To find a crystal among 9 films that contain sodium with an electron affinity of 2.50 eV, within 0.10 eV, the candidates were calculated one by one with PBEsol, using GPAW. The table below lists the band gap of the candidates, as obtained in earlier calculations.

```
candidate          crystal structure                     film  band gap (eV)
NaSb(001)                     P2_1/c                    5.5 Å            1.2
K3Na2Cl5(010)                   Immm                    6.1 Å            5.0
Na2Li2TeSe(11-20)                R3m                    7.1 Å            2.2
Na4H3F(110)                   P4/mmm                   11.8 Å            3.5
K4NaCl5(001)                    I4/m                    9.2 Å            5.0
NaLiGa2Te4(100)                  I-4                    6.8 Å            1.4
NaHS(100)                     P2_1/m                   11.3 Å            3.0
NaAgCl2(001)                       –  11 Å, Na at the surface            1.6
NaVO3(001)                      C2/c                    8.3 Å            2.7
```

For films that contain sodium, a larger band gap had mostly coincided with a smaller electron affinity in earlier results, so candidates were selected with this in mind.

The calculation for K3Na2Cl5(010), the first candidate, gave 1.36 eV.

As the result lay below the target, Na4H3F(110) was taken next for its smaller band gap of 3.5 eV, and it gave 0.80 eV.

Contrary to the rule of thumb, Na4H3F(110) moved the result away from the target. The band gap evidently did not decide the outcome on its own, and the search went on. Since the result was too low, the next candidate was chosen with a smaller band gap. This was NaLiGa2Te4(100) (1.4 eV), which gave 3.77 eV.

From the last two results, a straight line suggested a band gap of about 2.3 eV. Among those left, Na2Li2TeSe(11-20) was nearest at 2.2 eV, and its result was 2.42 eV.

This was the crystal that had been sought, and the search ended there.